Among 9 crystals of space group P4mm, you look for a minimum direct gap of 3.22 eV, with a tolerance of 0.06 eV. The calculations run one by one in VASP with rSCAN. Before these calculations, another method, PBEsol, relaxed the structures. For each candidate you already know the mean atomic mass, as listed here.

| candidate | mean atomic mass (u) |
|---|---|
| Hf2SnPb3O9 | 82.75 |
| Sr2TiPbO6 | 52.63 |
| ZrTiSn2O6 | 47.25 |
| Zr2SnPb3O9 | 71.12 |
| HfPbO3 | 86.74 |
| HfTiPb2O6 | 73.68 |
| ZrTi2Pb3O9 | 63.50 |
| MoTeO6 | 39.94 |
| ZrTiPb2O6 | 64.95 |

Earlier results for crystals of space group P4mm show that a higher mean atomic mass mostly goes with a larger minimum direct gap. We use this to choose the next candidate.

1. For MoTeO6, the first candidate, you obtain 1.84 eV.
2. The value is too low. Next is HfTiPb2O6, whose mean atomic mass of 73.68 u is higher, and the result is 3.24 eV.

The value is close enough to 3.22 eV, so this crystal is the answer.